The task is set for Ti4C3N (R-3m). At which biaxial strain in the (0001) plane does its volume per atom come to 9.848 Å³, within 0.010 Å³? Calculations with GFN1-xTB in tblite are used to answer this. Only the settings -0.75, 0, +0.75 and +1.5 % are available for runs.

The starting point is 0 %. There, 9.665 Å³ is found. +1.5 % is chosen next. The reason is that the current value is too low and stretching a crystal usually gives it more volume. The run at +1.5 % gives 9.842 Å³. This lies within the tolerance of the target. The search is finished after two runs.